Locating the thickness of a film with (110) faces at which MgSiN2 (I-42d) reaches a target electron affinity

The question is which thickness of a film with (110) faces brings the electron affinity of MgSiN2 (I-42d) to 3.056 eV, within 0.020 eV. Calculations with PBEsol in VASP answer it. Runs are available only at 4.9, 6.5, 8.1 and 9.8 Å.

Run 1 at 8.1 Å yields 2.824 eV. Below target, direction not yet known. A second run at 6.5 Å yields 2.915 eV. The step was in the right direction but too small. At 4.9 Å, further along, the result is 3.045 eV. This is within tolerance. The search ends.

The table gives every run in chronological order.

| thickness (Å) | electron affinity (eV) |
|---|---|
| 8.1 | 2.824 |
| 6.5 | 2.915 |
| 4.9 | 3.045 |